For Sn3SeS2 (Immm), the biaxial strain in the (100) plane that gives a volume per atom of 24.52 Å³ within 0.04 Å³ is determined with PET-OMAD-S, using UPET 0.3.1. Runs are possible only at the following settings: -3, -2, -1 and 0 %.

The first run, at -1 %, gives 24.23 Å³.

Because stretching a crystal usually gives it more volume, and the value so far is too low, the search was moved to 0 %. A value of 24.50 Å³ was found.

The tolerance is met, and the search is concluded after two runs.